Our question is this: which share of Cd replaced by Mg brings the volume per atom of CdSe (zinc blende) to 27.43 Å³, to within 0.10 Å³? To find out, we run calculations with PBEsol in the unnamed code. Only the settings 0, 25, 50, 75 and 100 % can be used for the runs, so we have to pick from this list.

At 50 %, the first calculation gives 27.10 Å³.

Too low. To see which way the value moves, we need a second run, this time at 75 %. It gives 26.62 Å³.

Following a straight line through the last two runs, the target should be at about 33 %. So we try 25 %, the nearest available setting, and get 27.61 Å³.

So the search ends without a match. The target, 27.43 Å³, lies between the results of the neighbouring settings 25 % and 50 %, and neither is close enough. Of the two, 25 % comes closest with 27.61 Å³. If we join the two results with a straight line, it crosses the target at about 34 %.